We determine the share of Ge replaced by Si at which the lattice parameter b of ZrGe3O8 (P2/m) reaches 2.952 Å to within 0.002 Å, using rigid-ion Morse calculations performed with LAMMPS. Calculations could be carried out only at 0, 33.3, 66.7 and 100 %.

The first run, at 0 %, gives 2.986 Å. A result that is too high at the outermost setting leaves only one direction open. The subsequent run therefore used 33.3 %, for which the value was 2.979 Å. The direction was right but the step too small. A run at 100 %, further along, gives 2.953 Å. This value lies within the tolerance, and the search therefore ends after three runs.